# Finding the share of Al replaced by Ga that gives Al3InSb4 (P-43m) a target volume per atom

The task is to find the share of Al replaced by Ga that gives Al3InSb4 (P-43m) a volume per atom of 30.19 Å³, to within 0.02 Å³. The runs use r2SCAN in GPAW 26.7.0. Calculations are available only at the following settings: 0, 33.3, 66.7 and 100 %.

We start at 0 % and obtain 30.63 Å³.

Starting at an extreme setting gave a value above the target. The remaining candidates therefore all lie on one side, and 66.7 % is tried next. The result is 30.34 Å³.

The direction was right, the step too small. A run at 100 %, further on, gives 30.18 Å³.

With this value inside the tolerance, no further runs are needed.

Between the runs, an interpolation places 30.19 Å³ at about 97.9 %.